**Searching crystals that contain aluminium for a given formation energy**

This entry searches 13 crystals that contain aluminium for one with a formation energy of −1.6125 eV/atom, within 0.0700 eV/atom. Each candidate is calculated in turn with PBEsol in VASP.

The table below lists the mean nearest-neighbour distance of each candidate, taken from earlier calculations.

```
candidate       structure  mean nearest-neighbour distance (Å)
Sc3AlFe2O9           Cmmm                               1.9025
Al2GaSb2As          I-4m2                               2.5701
AlGaAg2Se2S2           C2                               2.3642
Al2GaIn3Sb3As3       Pmm2                               2.5839
YScAlN3              C2/c                               2.1349
Sc5Al2InN8          I-4m2                               1.9952
Al3In               P-6m2                               2.8643
Al3Ru              P4/mmm                               2.6340
Al3InSb4            Pm-3m                               2.8973
Al4GaP5                Cm                               2.3648
AlIn4BAs6            P3m1                               2.4652
AlIn3As4               Pm                               2.5551
AlIn4As3P2            R3m                               2.5321
```

As a guide, earlier results show that crystals that contain aluminium with a larger mean nearest-neighbour distance mostly have a higher formation energy.

The first crystal calculated is Al3InSb4. Its formation energy is 0.0542 eV/atom. Too high. Moving to a smaller mean nearest-neighbour distance, the next choice is YScAlN3 (2.1349 Å), which yields −1.5810 eV/atom. So this is the crystal in question, and the search stops after two runs.